The density of Al2InP3 (P3m1) as a function of pressure: search for the target value

The pressure at which the density of Al2InP3 (P3m1) reaches 3.59 g/cm³ within 0.01 g/cm³ is sought. It is determined by PBE+D3(BJ) calculations with GPAW. Runs are restricted to 0, 2, 4, 6 and 8 GPa, and no other settings can be used.

The first run, at 0 GPa, gives 3.30 g/cm³.

It is known that pressure raises the density. With the current value too low, 4 GPa was therefore chosen next, and 3.46 g/cm³ was obtained.

From a straight line through the last two results, the target is expected at about 7.2 GPa. The run at 8 GPa, the nearest possible, gives 3.59 g/cm³.

The target of 3.59 g/cm³ is thus met within the tolerance, and the search is concluded after three runs.